Screening crystals that contain silicon for a target mean nearest-neighbour distance

The question is which of 14 crystals that contain silicon has a mean nearest-neighbour distance of 2.2877 Å, within 0.0300 Å. The mean nearest-neighbour distance is calculated with PBEsol in GPAW, one candidate at a time.

Here are the candidates with their mean atomic mass, which is known beforehand.

| candidate | structure | mean atomic mass (u) |
|---|---|---|
| NbSi3C4 | P-4m2 | 28 |
| Si5GeSnC3 | Cm | 37 |
| ZnCu2SiTe4 | I-4 | 91 |
| ZrHfTiSiS8 | I-4 | 50 |
| YPd2Si2 | I4/mmm | 72 |
| TiMoSi2 | Pmn2_1 | 50 |
| VIrSi2 | Pmc2_1 | 75 |
| SiGeSnSe6 | P2 | 77 |
| SiGeSnO6 | P1 | 35 |
| SiGeSn2O8 | Pmmm | 39 |
| TaPtSi | half-Heusler | 135 |
| ZrHfSiGeS2 | P-4m2 | 72 |
| Hf5Si3 | P6_3/mcm | 122 |
| ZrHf3Si4Se2S2 | I4mm | 80 |

A rule of thumb from earlier work on crystals that contain silicon: where the mean atomic mass is higher, the mean nearest-neighbour distance is mostly larger. This guides the choice here. For TaPtSi, the first one tried, the mean nearest-neighbour distance is 2.5769 Å. We are above the target, so I chose ZnCu2SiTe4, which has a lower mean atomic mass (91 u). The calculation gives 2.5457 Å. The result is above the target, so I moved to a crystal with a lower mean atomic mass, namely ZrHfSiGeS2 (72 u). That gives 2.6074 Å. That goes against the rule of thumb: ZrHfSiGeS2 is further from the target, so the mean atomic mass alone doesn't decide it. To bring the value down, the next candidate needs a lower mean atomic mass. That is SiGeSn2O8, with 39 u, which gives 1.9079 Å. Too low. A higher mean atomic mass should help, so ZrHfTiSiS8 is next, with a mean atomic mass of 50 u, and it gives 2.2985 Å. So this crystal is the one, found after five runs.